Pressure required for a given density of Li3Sb (P6_3/mmc)

For Li3Sb (P6_3/mmc), the pressure is varied until the density equals 3.173 g/cm³ within 0.030 g/cm³. Each run uses PBE in GPAW 26.7.0. The settings at which a run can be performed are 0, 1.5, 3 and 4.5 GPa, and no intermediate values are available.

At 4.5 GPa, the first calculation yields 3.373 g/cm³. With the result too high, the search turns to the side indicated by physics: pressure raises the density. Accordingly, 3 GPa is run next and returns 3.256 g/cm³. A straight line through the last two runs reaches the target at about 1.9 GPa. The nearest available setting is 1.5 GPa, which gives 3.128 g/cm³. The target of 3.173 g/cm³ lies between the results for 1.5 GPa and 3 GPa, two neighbouring settings, but neither result is within the tolerance. The search ends without a match. The closest result is 3.128 g/cm³, from 1.5 GPa. A straight line between the two results reaches 3.173 g/cm³ at about 2.0 GPa.

The table below lists all runs described above in the order in which they were carried out.

| pressure (GPa) | density (g/cm³) |
|---|---|
| 4.5 | 3.373 |
| 3 | 3.256 |
| 1.5 | 3.128 |